This section follows a search through 9 crystals that contain tungsten for a density of 10.06 g/cm³, with a tolerance of 0.30 g/cm³, where each candidate was calculated in turn with EAM in LAMMPS 22 Jul 2025. Each candidate's mean atomic mass, available before the search, appears in the table below.

<table>
<tr><th>candidate</th><th>structure</th><th>mean atomic mass (u)</th></tr>
<tr><td>TaW7</td><td>Im-3m</td><td>183</td></tr>
<tr><td>AgW3</td><td>Cmmm</td><td>165</td></tr>
<tr><td>WMo2</td><td>CdI2 type</td><td>125</td></tr>
<tr><td>AlWMo2</td><td>P2/m</td><td>101</td></tr>
<tr><td>TiTaW2Mo4</td><td>R-3m</td><td>123</td></tr>
<tr><td>TiCo4W</td><td>P-6m2</td><td>78</td></tr>
<tr><td>FeW</td><td>Cmmm</td><td>120</td></tr>
<tr><td>W4Mo</td><td>Fmmm</td><td>166</td></tr>
<tr><td>Ta2W2Mo</td><td>Cm</td><td>165</td></tr>
</table>

The choice of candidates was guided by a trend seen earlier for crystals that contain tungsten: where the mean atomic mass is higher, the density is mostly higher as well.

The first candidate is TiTaW2Mo4, whose density comes out as 12.53 g/cm³.

The value is too high, which points to a crystal with a lower mean atomic mass, and AlWMo2, whose mean atomic mass is 101 u, yields 10.22 g/cm³.

The value is close enough to 10.06 g/cm³ to identify this crystal as the one sought, after two runs.